## Searching among crystals with the fcc structure for a prescribed bulk modulus

This search targets a bulk modulus of 122 GPa, within 9 GPa, among 13 crystals with the fcc structure. Each candidate is calculated separately with PET-MAD-S 1.6 in UPET. Below, each candidate is given with its mean nearest-neighbour distance from prior calculations.

<table>
<tr><th>candidate</th><th>mean nearest-neighbour distance (Å)</th></tr>
<tr><td>Pd</td><td>2.761</td></tr>
<tr><td>Zr</td><td>3.221</td></tr>
<tr><td>Pt</td><td>2.794</td></tr>
<tr><td>Y</td><td>3.611</td></tr>
<tr><td>Li</td><td>3.096</td></tr>
<tr><td>Lu</td><td>3.419</td></tr>
<tr><td>Ir</td><td>2.724</td></tr>
<tr><td>Au</td><td>2.932</td></tr>
<tr><td>Ru</td><td>2.679</td></tr>
<tr><td>Rh</td><td>2.689</td></tr>
<tr><td>Hf</td><td>3.168</td></tr>
<tr><td>Mg</td><td>3.188</td></tr>
<tr><td>Cu</td><td>2.531</td></tr>
</table>

Among crystals with the fcc structure, previous calculations indicate that those with a larger mean nearest-neighbour distance tend to have a lower bulk modulus. The search uses this trend. The first candidate is Lu, with a bulk modulus of 44 GPa. To raise the result, the search moves to a smaller mean nearest-neighbour distance with Hf (3.168 Å), which gives 76 GPa. The last two results, joined by a straight line, point to a mean nearest-neighbour distance of roughly 2.807 Å. Pt, with 2.794 Å, is nearest among those left and returns 215 GPa. Drawing a straight line through the last two results suggests a mean nearest-neighbour distance near 3.044 Å. The nearest remaining candidate is Li (3.096 Å), giving 14 GPa. Linear estimation gives a mean nearest-neighbour distance of about 2.934 Å for the target. Among the candidates left, Au lies nearest at 2.932 Å, and its result is 118 GPa. After five runs, this crystal is identified as the one sought.